### Search over share of Si replaced by B for the lattice parameter b of Si3C (Imm2)

Goal: find the share of Si replaced by B at which the lattice parameter b of Si3C (Imm2) reaches 11.447 Å, within 0.007 Å. Calculated with PET-MAD-S 1.6 in UPET. Settings are limited to 0, 1.85, 3.33 and 8.33 %. Other values cannot be run.

First calculation at 0 % gives 11.583 Å. Too high at the first run, which sat at the edge of the settings. So we can only go one way. The next run uses 1.85 %. Result: 11.554 Å. From a straight line through the last two results: about 8.7 %. Nearest setting, 8.33 %, gives 11.449 Å. The result is within the tolerance. The search is finished after three runs.